Tuning the in-plane stress of In2CuGeO6 (P-6m2) by biaxial strain in the (0001) plane

At which biaxial strain in the (0001) plane does the in-plane stress of In2CuGeO6 (P-6m2) come to -3.978 GPa, within 0.700 GPa? We answer this with calculations using r2SCAN in VASP. The setup permits runs at -2.4, -1.2, +1.2 and +2.4 %. No intermediate or further settings enter the calculation.

At -1.2 %, the first calculation yields -2.792 GPa.
The current value is too high. Since more stretching needs more tensile stress, the search moves to -2.4 %, which gives -6.080 GPa.
Neither -2.4 % nor -1.2 % gives a result within the tolerance, although the target of -3.978 GPa lies between them and no setting exists in between. The closer of the two is -1.2 % with -2.792 GPa. Drawing a straight line between both results, we estimate -1.6 %.